This search covers 8 crystals of space group Cm that contain selenium. The goal is a band gap of 0.24 eV within 0.05 eV, and candidates are calculated one after another using r2SCAN in the unnamed plane-wave code. The structures used here were first relaxed with r2SCAN+rVV10. The tabulated values were then calculated on those fixed structures.

For each candidate the mean atomic mass is known in advance. The values are as follows.

```
candidate    mean atomic mass (u)
Ge2Sb4Te7Se                   115
Ga3BiTe2Se4                    99
Ge4TeSe2S                      76
BiSb5Te6Se3                   121
Sc3BiTe2Se4                    91
TaMoSe4                        99
BiSb3Te2Se4                   115
PtSn2Se3S3                     85
```

Among crystals of space group Cm that contain selenium, a higher mean atomic mass has mostly gone with a smaller band gap in earlier results, and this guides which candidate to try next.

We start with Sc3BiTe2Se4. It gives 1.14 eV. That is above the target, so the next candidate should have a higher mean atomic mass: BiSb5Te6Se3, whose mean atomic mass is 121 u. It gives 0.25 eV. That result is within the tolerance, so this crystal is the one sought.